Calculations with PBEsol in the unnamed code are carried out at several settings of share of Te replaced by Se in order to determine where the formation energy of BeCu2GeTe4 (I-4) reaches -0.30 eV/atom, within 0.01 eV/atom. Runs can be carried out at 0, 25, 50, 75 and 100 % only.

The search begins at 0 %, where the result is -0.13 eV/atom. With the first run placed at the limit of the range and its value above the target, the choice of direction is fixed. The workflow proceeds to 25 %, for which the result is -0.18 eV/atom. A linear estimate based on the last two results places the target near 85 %. The run is made at the closest available setting, 75 %, and yields -0.30 eV/atom. As this lies within the tolerance, the search terminates here.